Tuning the Fermi velocity of GaCo (CsCl type) by biaxial strain in the (001) plane

The workflow varies the biaxial strain in the (001) plane for GaCo (CsCl type). It stops when the calculated Fermi velocity is within 0.080 ×10⁵ m/s of 3.515 ×10⁵ m/s. All runs use PBEsol in Elk. The crystal structures were relaxed beforehand with r2SCAN. The available settings are limited to -4.5, -3, -1.5 and 0 %.

At 0 %, the first run gives 2.637 ×10⁵ m/s. With -1.5 %, the second run gives 2.985 ×10⁵ m/s. It is chosen because the first run, made at the end of the range, gave a value that is too low. Only one side of the range was left to search. The last step went in the right direction but not far enough. The next run goes further, to -3 %. It gives 3.509 ×10⁵ m/s. This meets the tolerance. The workflow ends the search.